To find which of 10 films with (110) faces has an ionisation energy of 3.705 eV, within 0.200 eV, we run LDA calculations in VASP 6.6.1 on one candidate at a time. The crystal structures were relaxed beforehand with another method, PBEsol.

From earlier calculations we already know the band gap for each candidate:

| candidate | crystal structure | film | band gap (eV) |
|---|---|---|---|
| Cu4SO(110) | P-43m | 6.4 Å | 0.6 |
| TiC(110) | zinc blende | 10.0 Å | 0.2 |
| ScN(110) | rock salt | 9.5 Å | 0.3 |
| SiO2(110) | – | 11 Å, O at the surface | 3.6 |
| LiAsSe2(110) | C2/m | 10.8 Å | 0.5 |
| SiS2(110) | I-42d | 11.7 Å | 2.4 |
| GePbSeS(110) | Pmn2_1 | 7.6 Å | 0.6 |
| In3SbAs2(110) | – | 13 Å, Sb at the surface | 0.2 |
| HfTiO4(110) | Pmc2_1 | 10.7 Å | 3.1 |
| SrSe(110) | rock salt | 6.6 Å | 1.0 |

We can use a trend from earlier results: in films with (110) faces, a larger band gap usually comes with a higher ionisation energy. Starting with HfTiO4(110), we get an ionisation energy of 7.709 eV. Too high. We pick a crystal with a smaller band gap, TiC(110) (0.2 eV), and get 3.884 eV. So this is the crystal we wanted, found after two runs.